# Setting the in-plane stress of CdSiGeSnO7 (P1) by biaxial strain in the (001) plane

We looked for the biaxial strain in the (001) plane that brings the in-plane stress of CdSiGeSnO7 (P1) to 2.1 GPa (tolerance 0.4 GPa), calculating with SevenNet-0+D3(BJ) in SevenNet. Calculations can only be run at the following settings: -2, -1, +1 and +2 %.

A first calculation at +2 % yields 3.7 GPa. Because more stretching needs more tensile stress, a result that is too high calls for a move towards -1 %. That run gives -2.0 GPa. The last two points, joined by a straight line, meet the target at about +1.2 %. We used +1 %, the nearest setting, which gives 1.9 GPa. That falls within the tolerance, which ends the search after three runs.